The aim is to find the pressure at which HfTi3Nb2N6 (P3m1) has a volume per atom of 9.881 Å³ to within 0.009 Å³, using PBEsol in the unnamed code. Calculations can only be run at the following settings: 0, 2, 4 and 6 GPa.

We started at 0 GPa, which gives 10.068 Å³. Because pressure lowers the volume per atom, a result that is too high calls for a move towards 2 GPa. That run gives 10.003 Å³. A straight line through the last two runs reaches the target at about 5.8 GPa. The nearest available setting is 6 GPa, which gives 9.878 Å³. At 6 GPa the result, 9.878 Å³, meets the target. The search needed three runs.